Which of the crystals that contain gallium has the desired mean nearest-neighbour distance?

Among 14 crystals that contain gallium, I looked for one with a mean nearest-neighbour distance of 2.436 Å (within 0.030 Å), calculating candidates one by one with PBE in Quantum ESPRESSO. The mean atomic mass of each candidate is already known and is listed below.

| candidate | structure | mean atomic mass (u) |
|---|---|---|
| Ga4Sb3As | P3m1 | 89.9 |
| AlGaIn2O4 | P-6m2 | 48.8 |
| Ga3InSbN3 | Pmm2 | 61.0 |
| AlGaPN | P3m1 | 35.4 |
| YGa2N3 | P-3m1 | 45.1 |
| AlGa2In2As5 | R3m | 77.1 |
| GaIn2Sb2P | Imm2 | 95.6 |
| Al2Ga4As3P3 | P3m1 | 54.2 |
| KGaF4 | I-4m2 | 30.8 |
| Al3GaAs2P2 | Pmm2 | 45.3 |
| AlGa2N3 | I-4m2 | 34.7 |
| GaInAs2 | R3m | 83.6 |
| Ti2GaCu | P4/mmm | 57.3 |
| Sc3Al3Ga2N8 | P3m1 | 29.2 |

Earlier results for crystals that contain gallium show that those with a higher mean atomic mass mostly also have a larger mean nearest-neighbour distance, and this is used to guide the choice of candidates.

Starting with Ti2GaCu, the result is 2.721 Å. That is too high, so the next candidate should have a lower mean atomic mass: AlGa2N3, at 34.7 u. It gave 1.938 Å. A linear estimate from the last two points places the target near a mean atomic mass of 49.1 u. The closest remaining candidate is AlGaIn2O4, at 48.8 u, which yielded 2.063 Å. Since the result is below the target, I chose a crystal with a higher mean atomic mass, namely Al2Ga4As3P3 (54.2 u), which gave 2.421 Å. The search ends with Al2Ga4As3P3, whose result of 2.421 Å meets the target.